Searching crystals that contain nitrogen for a given effective hole mass

Among 13 crystals that contain nitrogen, the search looks for one with an effective hole mass of 1.381 mₑ (within 0.050 mₑ). Each candidate is calculated separately with PBEsol in Quantum ESPRESSO.

Previous calculations provide the band gap of each candidate. They are summarised in the table below.

```
candidate             band gap (eV)
YAlN2 (C2)                      1.9
ScInN2 (P4/nmm)                 0.4
Al3B3AsN5 (Cm)                  1.1
Y2Sc2InN5 (R-3m)                0.5
Mg3Zn3W2N8 (Pm)                 3.0
YSc2GaN4 (P2/m)                 0.4
AlGaAsN (I2_12_12_1)            1.1
Y2AlGaN4 (Cm)                   1.3
Sc4Al3N7 (Cm)                   0.6
Y2ScAl2GaN6 (C2)                1.0
InAlN2 (C2/m)                   1.6
Y2ScBN4 (Cm)                    1.7
YScAlN3 (P2/c)                  0.3
```

The choice of candidates is guided by earlier results for crystals that contain nitrogen. In these, a larger band gap has mostly come with a larger effective hole mass.

For the first candidate, YSc2GaN4, the calculation gives 0.322 mₑ.

Too low, so the next choice is InAlN2, whose band gap is larger (1.6 eV). The result is 0.580 mₑ.

The last result is too low, so a crystal with a larger band gap is next: YAlN2, whose band gap is 1.9 eV. It gives 0.462 mₑ.

Against the rule of thumb, the result moved away from the target with YAlN2. The band gap does not account for everything, so the search goes on. To bring the result up, the search picks a crystal with a larger band gap: Mg3Zn3W2N8 (3.0 eV). It gives 1.362 mₑ.

It matches the target of 1.381 mₑ, so the search ends here.